To find out at which biaxial strain in the (001) plane the density of Ta2Nb2V3N7 (C2/m) equals 9.665 g/cm³ to within 0.020 g/cm³, a series of PBEsol calculations was run in VASP 6.6.1. Only the settings -1.2, 0, +1.2 and +2.4 % were available for the runs.

At 0 %, the first calculation gives 9.717 g/cm³.

Physics gives a clear hint here: stretching a crystal usually lowers its density. With the value too high, the next setting to try was +1.2 %, and it produced 9.623 g/cm³. Neither 0 % nor +1.2 % meets the tolerance, although the target of 9.665 g/cm³ lies between their results and the two settings are neighbours. The closest result is 9.623 g/cm³, from +1.2 %. Drawing a straight line between both results gives about +0.7 % for the target.